**Density of crystals that contain nitrogen: screening for a target value**

Task: among 10 crystals that contain nitrogen, find one with a density of 6.197 g/cm³ ± 0.300 g/cm³. Candidates are calculated one by one with r2SCAN in VASP 6.6.1. Already available for all candidates is the mean atomic mass:

```
candidate	structure	mean atomic mass (u)
B2PN	P-3m1	16.65
ScAlN2	I-42d	24.99
VPbNO2	P4/mmm	60.83
Sc2GaInN4	Cm	41.31
TaNbN2	P2/m	75.47
MgSi2GeN4	I-4	26.14
AlGa3In2N6	P3m1	45.82
TaNb2CN2	Imm2	67.80
MgHf2IN3	P4/mmm	78.60
WMo3N4	P-3m1	65.96
```

The selection was guided by earlier results for crystals that contain nitrogen, according to which those with a higher mean atomic mass mostly have a higher density.

1. The first candidate is MgHf2IN3. Its density comes out as 8.779 g/cm³.
2. Since the result is too high, VPbNO2 follows, its mean atomic mass being lower at 60.83 u. It gives 8.725 g/cm³.
3. Above target, hence a candidate with a lower mean atomic mass: Sc2GaInN4 (mean atomic mass 41.31 u) gives 6.068 g/cm³.

This matches the target within the tolerance, and the search ends with this crystal.